Among 8 crystals that contain barium, the aim is to find one with a band gap of 0.704 eV, within 0.100 eV, by calculating the band gap with PBEsol in ABINIT for one candidate after another. Structural relaxation preceded these calculations and was done with r2SCAN.

The table below lists the mean atomic mass, already known, for each candidate.

```
candidate                  mean atomic mass (u)
BaSrCl2F2 (Imma)                             56
Ba2Si (antifluorite)                        101
BaCaTi2O6 (P4/mmm)                           37
BaSnO3 (cubic perovskite)                    61
Ba2HfTiO6 (Fm-3m)                            60
BaSrZr2O6 (Cmcm)                             50
Ba3HfSn2O9 (P4/mmm)                          65
BaO2 (I4/mmm)                                56
```

Among crystals that contain barium, a higher mean atomic mass has mostly gone with a smaller band gap in earlier results, and this guides the search.

First comes BaSrCl2F2, with a band gap of 5.507 eV. That is too high, so a crystal with a higher mean atomic mass comes next: Ba2Si, whose mean atomic mass is 101 u. It gives 0.000 eV. That is too low, so a crystal with a lower mean atomic mass comes next: BaSnO3, whose mean atomic mass is 61 u. It gives 0.698 eV. Since this is within the tolerance of the target value, this crystal is the one that was looked for, found after three runs.